### Screening niobium-doped crystals that contain silicon for a target substitution energy

Among 12 niobium-doped crystals that contain silicon, a crystal with a substitution energy of −0.27 eV, within 0.04 eV, was sought. Candidates were calculated one after another using PET-MAD-S 1.6 in UPET. The following values of distance to the site's neighbours, one per candidate, came from earlier calculations.

| candidate | crystal structure | defect | mean distance to neighbours (Å) |
|---|---|---|---|
| MoSiGe | I4mm | Nb-doped, cell of 27 atoms | 2.68 |
| W2Si3Ge | Cmmm | Nb-doped, cell of 24 atoms | 2.63 |
| ZrCuSiAs | P4/nmm | Nb-doped, cell of 32 atoms | 2.74 |
| Si4SnC5 | P3m1 | Nb-doped, cell of 40 atoms | 2.03 |
| TiSi2 | P6_222 | Nb-doped, cell of 27 atoms | 2.68 |
| HfTiSi4 | P2/c | Nb-doped, cell of 24 atoms | 2.72 |
| W2MoSi6 | C222 | Nb-doped, cell of 36 atoms | 2.63 |
| WSi2 | I4/mmm | Nb-doped, cell of 27 atoms | 2.62 |
| TiMoSi4 | F222 | Nb-doped, cell of 36 atoms | 2.67 |
| ZrPt3Si4 | Pm | Nb-doped, −3% biaxial strain in the (001) plane, cell of 32 atoms | 2.73 |
| MoSi2 | P6_222 | Nb-doped, cell of 27 atoms | 2.63 |
| TiSiC2 | P6_3mc | Nb-doped, cell of 32 atoms | 2.03 |

In earlier results for niobium-doped crystals that contain silicon, a higher substitution energy was mostly found where the distance to the site's neighbours was larger. This trend guided the search.

Nb-doped ZrCuSiAs was calculated first and gave 1.21 eV. Being too high, the value called for a crystal with a smaller distance to the site's neighbours. Nb-doped Si4SnC5, at 2.03 Å, was chosen and gave −1.73 eV. The result was below the target, so the next candidate had a larger distance to the site's neighbours. This was Nb-doped WSi2 (2.62 Å), which gave −0.43 eV. Being too low, the value called for a crystal with a larger distance to the site's neighbours. Nb-doped MoSiGe, at 2.68 Å, was chosen and gave −0.08 eV. To bring the value down toward the target, Nb-doped W2MoSi6 was taken next for its smaller distance to the site's neighbours of 2.63 Å. The result was −0.28 eV. This crystal was within the tolerance of the target, and the search ended after five runs.